**Adjusting the biaxial strain in the (111) plane to set the volume per atom of SrTiO3 (cubic perovskite)**

The aim here is to find the biaxial strain in the (111) plane at which SrTiO3 (cubic perovskite) has a volume per atom of 11.91 Å³, to within 0.02 Å³, using PBEsol in SIESTA. Runs can be carried out at -0.75, 0, +0.75 and +1.5 % but not in between or beyond these settings.

Our first run is at +1.5 % and gives 12.04 Å³. It is well established that stretching a crystal usually gives it more volume. With the current value too high, the sensible next choice is +0.75 %, and it yields 11.91 Å³. This meets the tolerance, and the search ends here, having taken two runs in total.